This section describes a search over 13 films that contain aluminium. The target is a work function of 5.150 eV, with a tolerance of 0.060 eV, and each work function is computed with PBE in VASP 6.6.1, one candidate at a time. The candidates and their mean nearest-neighbour distance, as known from earlier calculations, are these:

```
candidate,crystal structure,film,mean nearest-neighbour distance (Å)
Al2Pd(111),antifluorite,6.9 Å,2.5116
ZnAl3FeNi3(110),P4mm,8.3 Å,2.4613
Al2CoCu(010),Pmc2_1,15.3 Å,2.4558
Al2CoPtRu2(110),P4mm,4.1 Å,2.4421
Al2CoNi2(010),Imm2,5.3 Å,2.4345
Sr2AlAg3(110),–,"8 Å, Al at the surface",2.8506
SrAl4(100),I4/mmm,4.5 Å,2.8291
VAlBi(0001),P3_112,4.8 Å,2.5619
Al3Ag2Sn3(100),–,"10 Å, Sn at the surface",2.8428
TiAlC2(10-10),R-3m,5.3 Å,1.9185
Al2CuAg(11-20),R3m,7.2 Å,2.5858
Al4P2S3(11-20),–,"8 Å, S at the surface",2.2854
Al3In(110),Pmmm,9.6 Å,2.8633
```

In films that contain aluminium, as earlier results show, the work function mostly decreases as the mean nearest-neighbour distance becomes larger. This served as our guide in the search. First we calculate VAlBi(0001) and obtain 3.915 eV. The result is below the target. We therefore pick Al4P2S3(11-20), whose mean nearest-neighbour distance is smaller at 2.2854 Å, and obtain 5.499 eV. A linear estimate from the last two results gives a mean nearest-neighbour distance of about 2.3463 Å. The closest remaining candidate is Al2CoNi2(010), at 2.4345 Å. It gives 4.539 eV. After three runs, the search ends without a match. The results so far and the rule that guided the search both point to a wanted crystal with a mean nearest-neighbour distance between 2.2854 Å and 2.4345 Å, but none of the candidates not yet tried falls in that range. The closest result was that of Al4P2S3(11-20), at 5.499 eV.